Finding the biaxial strain in the (001) plane that gives ZnHgPI (Pmm2) a desired density

The question addressed here is at which biaxial strain in the (001) plane the density of ZnHgPI (Pmm2) reaches 6.35 g/cm³, within 0.01 g/cm³, and it is answered by PET-OMAD-S calculations in UPET. Calculations are available only at -2, -1, 0, +1 and +2 %, so the answer can be given only in terms of these settings.

The search begins at 0 %, where the calculation yields 6.29 g/cm³. The value obtained so far is too low, and since stretching a crystal usually lowers its density, the next run was placed at -2 %, which gave 6.42 g/cm³. A linear estimate based on the last two runs puts the target near -0.9 %. Since the closest setting available is -1 %, the run is made there, with a result of 6.35 g/cm³. This lies within the tolerance of the target, and the search therefore ends here.

The runs described above are collected in the table below, in the order in which they were carried out.

```
strain (%)  density (g/cm³)
0                      6.29
-2                     6.42
-1                     6.35
```